Among 9 crystals of space group R-3c, find one with a minimum direct gap of 2.92 eV (tolerance 0.05 eV). Calculations: r2SCAN in VASP 6.6.1, one candidate per run. The structures were relaxed with PBEsol beforehand.

The table gives the mean atomic mass, known beforehand for all candidates.

| candidate | mean atomic mass (u) |
|---|---|
| Sr4PtO6 | 58.32 |
| ZnSiO3 | 28.29 |
| Ca4PtO6 | 41.04 |
| AlBiO3 | 56.79 |
| Ba4PtO6 | 76.40 |
| LiTaO3 | 47.18 |
| Ga2O3 | 37.49 |
| LuYO3 | 62.37 |
| Sc2O3 | 27.58 |

Going by past results for crystals of space group R-3c, those with a higher mean atomic mass mostly show a smaller minimum direct gap, and the candidate is chosen accordingly. First candidate Sc2O3, result 4.92 eV. Above the target. A higher mean atomic mass is tried with Ba4PtO6 (76.40 u), which gives 2.26 eV. Linear estimate: the target sits at a mean atomic mass near 64.29 u. Of the remaining candidates, LuYO3 (62.37 u) is closest, giving 3.70 eV. Short answer: no hit. If the results so far and the search rule hold, the wanted crystal should have its mean atomic mass between 62.37 u and 76.40 u, and the untried candidates all lie outside that range. Closest result: Ba4PtO6 with 2.26 eV.